Finding the share of Zr replaced by Nb that gives ZrB2 (P6/mmm) a chosen Grüneisen parameter

We look for the share of Zr replaced by Nb at which ZrB2 (P6/mmm) has a Grüneisen parameter of 1.548, within 0.020, using PBEsol in VASP. The set of possible settings is limited to 0, 33.3, 66.7 and 100 %.

The search begins with a run at 33.3 %, which gives 1.427.

We are below the target and cannot yet tell which way to move, so we run at 0 %. The result is 1.330.

A linear estimate from the last two runs puts the target near 75 %. We run at 66.7 %, the closest setting available, and get 1.554.

That is within the tolerance, which ends the search after three runs.

All of the runs mentioned so far are collected below in the order they were made.

\begin{tabular}{lr}
\hline
share replaced (\%) & Grüneisen parameter at 300 K \\
\hline
33.3 & 1.427 \\
0 & 1.330 \\
66.7 & 1.554 \\
\hline
\end{tabular}